Search over 12 crystals that contain oxygen for a maximum zone-centre phonon frequency without LO shift of 1019.1 cm⁻¹, within 10.0 cm⁻¹. Method: PW91. Program: SIESTA 5.4.2. One candidate per run.

Known mean nearest-neighbour distance, taken from earlier calculations, per candidate:

| candidate | structure | mean nearest-neighbour distance (Å) |
|---|---|---|
| SnO2 | rutile | 2.112 |
| BaTiO3 | P4mm | 2.098 |
| IrO2 | Pa-3 | 2.015 |
| Li2CuO2 | Immm | 1.968 |
| TaInO2 | P-6m2 | 2.211 |
| AlInO3 | R-3c | 1.968 |
| WO3 | P4/nmm | 1.843 |
| Re2MoO9 | Cmmm | 1.885 |
| TiO2 | rutile | 1.960 |
| Y2O3 | P-3m1 | 2.283 |
| TiIrO4 | Cmmm | 1.987 |
| AlInO3 | R3m | 1.964 |

For crystals that contain oxygen, earlier results indicate that the maximum zone-centre phonon frequency without LO shift is mostly lower where the mean nearest-neighbour distance is larger. The search uses this to decide which candidate to try. First candidate: IrO2, with 678.4 cm⁻¹. The result is below the target. WO3 has a smaller mean nearest-neighbour distance (1.843 Å) and is tried next. It gives 1025.7 cm⁻¹. That matches 1019.1 cm⁻¹. Search done after two runs.